## Using the pressure to bring the mean nearest-neighbour distance of WMoSe2S2 (P-6m2) to a wanted value

For WMoSe2S2 (P-6m2), we look for the pressure at which the mean nearest-neighbour distance comes to 2.4485 Å, allowing a deviation of 0.0010 Å. Each run uses PBE+D3(BJ) in GPAW. Calculations are available only at the following settings: 0, 2, 4, 6 and 8 GPa.

At 0 GPa, the first result is 2.4686 Å.

Physics tells us that pressure usually brings the atoms closer together. With the current value too high, the search moves to 2 GPa, which gives 2.4615 Å.

The linear estimate from the last two runs is about 5.7 GPa. Taking the nearest setting, 6 GPa, we find 2.4491 Å.

Here the result meets the target within the tolerance, and the search is complete after three runs.